### Choice of a crystal with a prescribed effective hole mass from crystals that contain aluminium

The question here is which of 12 crystals that contain aluminium has an effective hole mass of 0.41 mₑ, within 0.03 mₑ. I calculated the effective hole mass for one candidate at a time with r2SCAN in VASP 6.6.1. The structures used here had previously been relaxed with PBE. The table below lists the band gap of each candidate, taken from earlier calculations.

```
candidate    structure  band gap (eV)
Al3Ga2BN6         P3m1          3.252
Al3Ga4InN8          Cm          2.159
Sc5AlN6           P31m          1.113
AlInBN3           P3m1          0.424
Y2Al3BN6          P3m1          1.433
Al2In3Sb3P2       Imm2          0.468
LaScAl2O6          R32          4.209
InAlN2           P-4m2          1.435
AlB5N6            P31m          5.706
ScAlGa2N4         P3m1          2.772
Al3GaO6             R3          5.310
ScAlInN3          Imm2          2.328
```

The choice was guided by earlier results for crystals that contain aluminium, in which a larger band gap mostly came with a larger effective hole mass.

I began with ScAlGa2N4, which gave 0.60 mₑ.

With the result too high, a smaller band gap was called for, and Al3Ga4InN8 (2.159 eV) came next, giving 0.71 mₑ.

Against expectation, Al3Ga4InN8 moved the value away from the target, and the band gap is therefore not the whole story. To bring the value down, I chose Sc5AlN6, whose band gap is smaller at 1.113 eV. Its result was 0.39 mₑ.

Its value matches the target of 0.41 mₑ within the tolerance, so this is the crystal I was looking for.